**Finding the biaxial strain in the (0001) plane that gives Hf2V (P-3m1) a target density**

We search for the biaxial strain in the (0001) plane that sets the density of Hf2V (P-3m1) to 11.291 g/cm³ within 0.030 g/cm³. Each run uses PBE in SIESTA. Calculations are available only at -2, -1, 0, +1 and +2 %.

The initial setting is 0 %. It yields 11.405 g/cm³.
The current result is too high. It is known that stretching a crystal usually lowers its density. This points to +1 %, which yields 11.282 g/cm³.
The target, 11.291 g/cm³, is thus met within the tolerance. In total the search took two runs.